# Which of the films with (001) faces that contain oxygen has the wanted band gap

Of 14 films with (001) faces that contain oxygen, one is sought whose band gap is 2.1 eV, within 0.2 eV. Runs use PBEsol in the unnamed code, one candidate after another. The mean nearest-neighbour distance of every candidate is already known from earlier calculations. The values are these.

| candidate | crystal structure | film | mean nearest-neighbour distance (Å) |
|---|---|---|---|
| Sr2CrO4(001) | I4/mmm | 12.5 Å | 2.09 |
| AlWO4(001) | P2_1/c | 10.0 Å | 1.86 |
| CdO(001) | rock salt | 9.4 Å | 2.34 |
| Zn2CuAs2O8(001) | P-1 | 18.8 Å | 1.75 |
| BaSrVO4(001) | – | 13 Å, Ba at the surface | 2.11 |
| MoPbO4(001) | I4_1/a | 9.0 Å | 1.90 |
| ZrSiO4(001) | I4_1/a | 5.2 Å | 1.73 |
| Cs2O(001) | Pnnm | 6.3 Å | 2.70 |
| EuO(001) | rock salt | 9.9 Å | 2.40 |
| Mg4VO5(001) | I4/m | 4.2 Å | 2.10 |
| ZnMoO4(001) | P2/c | 9.7 Å | 1.81 |
| Ga2O3(001) | C2/m | 16.9 Å | 1.85 |
| ThGeO4(001) | I4_1/a | 11.5 Å | 1.87 |
| SbO2(001) | C2/c | 11.8 Å | 1.97 |

In earlier results for films with (001) faces that contain oxygen, the band gap was mostly smaller where the mean nearest-neighbour distance was larger. This rule, limited to films with (001) faces that contain oxygen, informs the selection.

The search starts with CdO(001), whose band gap comes out at 0.0 eV. Since the value is too low, SbO2(001) is chosen for its smaller mean nearest-neighbour distance of 1.97 Å. Its result is 0.0 eV. Too low. The next candidate should have a smaller mean nearest-neighbour distance, so ZrSiO4(001) (1.73 Å) is tried. It gives 4.2 eV. Linear estimate from the last two results: a mean nearest-neighbour distance of about 1.85 Å. The closest remaining candidate is Ga2O3(001), at 1.85 Å. It gives 1.1 eV. A straight line through the two latest results meets the target at a mean nearest-neighbour distance of about 1.81 Å. ZnMoO4(001) (1.81 Å) is the nearest still untried, and it gives 2.7 eV. The search has come to an end with no match for 2.1 eV. Judging by the results and the rule behind the search, the mean nearest-neighbour distance ought to be between 1.81 Å and 1.85 Å. None of the untried candidates sits in that band. Of those tried, ZnMoO4(001) was nearest, with 2.7 eV.